Which of the crystals of space group P-4m2 has the wanted elastic constant C11

Which of 12 crystals of space group P-4m2 has an elastic constant C11 of 123 GPa, within 10 GPa? The elastic constant C11 is calculated for one candidate at a time, with r2SCAN in VASP.

Earlier calculations report the mean nearest-neighbour distance for all candidates. The values are collected in the following table.

| candidate | mean nearest-neighbour distance (Å) |
|---|---|
| Al3CuAs2Se2 | 2.431 |
| Si3Pb | 2.464 |
| Si3Ge | 2.371 |
| B2AsP | 2.000 |
| In2AsN | 2.334 |
| B2AsN | 1.783 |
| AlInBi2 | 2.808 |
| Si3Sn | 2.440 |
| CsKMgSe2 | 2.998 |
| Sc2AlInN4 | 2.046 |
| Ge3Sn | 2.531 |
| CdHgS2 | 2.554 |

Among crystals of space group P-4m2, a larger mean nearest-neighbour distance mostly goes with a lower elastic constant C11. This follows from earlier results and guides the search.

For Si3Sn, the first candidate, the calculated elastic constant C11 is 155 GPa. This is too high, so the next candidate has a larger mean nearest-neighbour distance: Ge3Sn, with 2.531 Å. It gives 120 GPa. The value fits the target within the tolerance. The search ends after two runs.